## Finding the biaxial strain in the (10-10) plane that gives BN (wurtzite) a desired bulk modulus

For BN (wurtzite), the biaxial strain in the (10-10) plane is sought at which its bulk modulus comes to 450 GPa, within 5 GPa, by means of PBEsol calculations performed with Quantum ESPRESSO. Calculations are available only at -3.6, -2.4, -1.2 and 0 %, so the answer can be given only in terms of these settings.

At 0 %, the initial run produces 386 GPa. The opening run used a setting at the limit of the range, and its value turned out to be too low. This left only one side of the range open, so the search moved on to −2.4 %, where the value was 450 GPa. The result is thus within the tolerance, which concludes the search after two runs.